At which strain along [010] under uniaxial stress does the density of RuMo3Si8 (Cmmm) come to 5.48 g/cm³ within 0.01 g/cm³? This was determined from a series of PET-OMat-S calculations performed with UPET. Runs are available at -2, -1, 0, +1 and +2 % and at no other settings.

The first run, at 0 %, gives 5.55 g/cm³. The current value is too high. As stretching a crystal usually lowers its density, the appropriate next setting is +1 %, and this yields 5.51 g/cm³.

A straight line through the last two runs reaches the target at about +1.7 %. The nearest available setting is +2 %, which gives 5.48 g/cm³. As this falls within the tolerance, the search stops, having taken three runs in total.